The aim is to find the biaxial strain in the (0001) plane at which Nb6Fe7 (R-3m) has a density of 8.590 g/cm³ (tolerance 0.010 g/cm³). Calculations were run with SevenNet-l3i5 in SevenNet. The available settings are limited to -1, 0, +1 and +2 %.

The first run, at 0 %, gives 8.510 g/cm³.

The current value is too low, and stretching a crystal usually lowers its density. The search therefore continued with −1 %, which produced 8.594 g/cm³.

This is within the tolerance of the target, so the search ends here.